At which pressure does the mean nearest-neighbour distance of Co3NiSi8 (Cmmm) reach 2.2742 Å, within 0.0030 Å? Calculations with PBEsol in VASP 6.6.1 answer this. Only the settings 0, 5, 10 and 15 GPa are available for runs.

First, a run at 0 GPa. It gives 2.2938 Å.

The value so far is too high. It is known that pressure usually brings the atoms closer together. The next run therefore used 5 GPa and gave 2.2752 Å. This meets the target of 2.2742 Å within the tolerance. The search ends after two runs.